Screening crystals that contain manganese for a chosen minimum optical phonon frequency

The target is a minimum optical phonon frequency of 73 cm⁻¹, within 2 cm⁻¹, among 8 crystals that contain manganese. Each candidate is calculated separately with PET-OMat-S in UPET. Earlier calculations give the bulk modulus of each candidate:

| candidate | bulk modulus (GPa) |
|---|---|
| MgSc4MnSe8 (F-43m) | 57 |
| TiMnZnPb (Pmm2) | 68 |
| Mn2TeS (R3m) | 26 |
| Eu2MnCrBi4 (Imm2) | 33 |
| MnFe14Co (Cmmm) | 144 |
| Mn3RuTe8 (R-3) | 96 |
| Cs2MnCoI6 (P-3m1) | 9 |
| Mn3In2Re3C2 (Pmmm) | 152 |

Among crystals that contain manganese, a higher bulk modulus mostly goes with a higher minimum optical phonon frequency, according to earlier results. The search uses this.

The search starts with TiMnZnPb: 62 cm⁻¹. That is too low, so a crystal with a higher bulk modulus comes next: Mn3RuTe8, with 96 GPa. It gives 73 cm⁻¹. The search therefore ends here with the crystal sought.